The task was to find, among 15 crystals that contain antimony, one whose transverse speed of sound was 2.495 km/s within 0.070 km/s. Candidates were calculated one at a time with PBEsol in the unnamed plane-wave code. Each candidate's mean nearest-neighbour distance, taken from earlier calculations, is given in the table.

```json
[
  {"candidate": "ZrTiCo2Sb2 (P-4m2)", "mean nearest-neighbour distance (Å)": 2.558},
  {"candidate": "Al4SbAs2P (R3m)", "mean nearest-neighbour distance (Å)": 2.451},
  {"candidate": "Ba2GaSbO6 (P4/mmm)", "mean nearest-neighbour distance (Å)": 2.139},
  {"candidate": "Li7SbO6 (R3)", "mean nearest-neighbour distance (Å)": 1.919},
  {"candidate": "SbNO (I2_12_12_1)", "mean nearest-neighbour distance (Å)": 1.944},
  {"candidate": "Al2In4Sb5P (P3m1)", "mean nearest-neighbour distance (Å)": 2.668},
  {"candidate": "In4SbP3 (R3m)", "mean nearest-neighbour distance (Å)": 2.574},
  {"candidate": "GaB2SbAs2 (P3m1)", "mean nearest-neighbour distance (Å)": 2.143},
  {"candidate": "Ti2GaPt2Sb (I-42d)", "mean nearest-neighbour distance (Å)": 2.574},
  {"candidate": "ZrTi3Co4Sb4 (P-43m)", "mean nearest-neighbour distance (Å)": 2.532},
  {"candidate": "AlGaInSb2P (C222_1)", "mean nearest-neighbour distance (Å)": 2.556},
  {"candidate": "Lu3YNi4Sb4 (P-43m)", "mean nearest-neighbour distance (Å)": 2.679},
  {"candidate": "BaSrCa2Sb2O (Imm2)", "mean nearest-neighbour distance (Å)": 2.772},
  {"candidate": "Li2YSbTe3Se (Pm)", "mean nearest-neighbour distance (Å)": 2.801},
  {"candidate": "Al6Sb3As2P (P3m1)", "mean nearest-neighbour distance (Å)": 2.509}
]
```

In earlier results for crystals that contain antimony, the transverse speed of sound was mostly lower when the mean nearest-neighbour distance was larger. The candidates were chosen with this in mind.

The transverse speed of sound of Ba2GaSbO6, the first candidate, was 3.674 km/s. Too high: the next choice was In4SbP3, whose mean nearest-neighbour distance was larger at 2.574 Å. The result was 2.182 km/s. The linear estimate pointed to a mean nearest-neighbour distance of about 2.483 Å. Among the remaining candidates, Al6Sb3As2P was nearest with 2.509 Å, and it gave 2.957 km/s. Following a straight line through the last two points to a mean nearest-neighbour distance of about 2.548 Å, we chose AlGaInSb2P (2.556 Å). The result was 2.492 km/s. With this result the crystal was identified, and the search was complete.